Step by step: choosing the pressure for a wanted density in O (P4_2/mnm)

For O (P4_2/mnm), we looked for the pressure at which the density was 1.98 g/cm³, give or take 0.03 g/cm³. We ran HSE06+D3 in VASP at one setting after another. We could only run calculations at 0, 1.5, 3 and 4.5 GPa, so we limited the search to these settings.

Our first run was at 0 GPa. It gave 1.39 g/cm³.

We were too low at this stage. Since pressure raises the density, we moved to 3 GPa, on the side that should correct this. That run gave 1.87 g/cm³.

We had moved the right way but not far enough. The next run, further on at 4.5 GPa, gave 1.99 g/cm³.

That was close enough, and the search ended here.